Finding the strain along [001] under uniaxial stress that gives Al2AsP (P-4m2) a chosen minimum direct gap

Our target is a minimum direct gap of 1.55 eV for Al2AsP (P-4m2), with a tolerance of 0.01 eV. The setting we vary is the strain along [001] under uniaxial stress, and each run uses PBE in SIESTA. The available settings are -3, -1.5, 0, +1.5 and +3 %. Calculations at any other setting cannot be requested.

The first run, at 0 %, gives 1.51 eV. The result lies below the target. A second run at +1.5 % is needed to find the direction, and it gives 1.55 eV. The value of 1.55 eV at +1.5 % lies within the tolerance, so we stop here. It took two runs to reach 1.55 eV.